The volume per atom of MgH2 (rutile) should come to 9.1 Å³, within 0.1 Å³. Runs with rev-vdW-DF2 in CP2K search for the pressure that gives it. Calculations can be done at 0, 2.5, 5 and 7.5 GPa and at no other settings.

At 0 GPa, the first run gives 10.4 Å³. The value so far is too high. Since pressure lowers the volume per atom, the next run uses 5 GPa, which gives 9.5 Å³. From the last two runs, a straight line points to about 7.2 GPa. Running at the nearest setting, 7.5 GPa, gives 9.2 Å³. This meets the target of 9.1 Å³ within tolerance, and no further runs are needed.